This run series determines the pressure at which the maximum atomic spin moment of MnZnAlCu (P4mm) reaches 2.33 μB, within 0.01 μB. Each run is an LDA calculation in GPAW. The calculations start from structures that had already been relaxed with PBE. The available settings are limited to 0, 4, 8 and 12 GPa.

The first run is at 12 GPa. It gives 2.08 μB.

An extreme setting was used first. Its result is too low. This leaves the settings on one side only. The workflow selects 8 GPa from them and obtains 2.15 μB.

The last two results define a straight line. This line meets the target at about -2.3 GPa. The next run uses the nearest setting, 0 GPa, and gives 2.33 μB.

The result matches the target of 2.33 μB within the tolerance. No further runs are needed.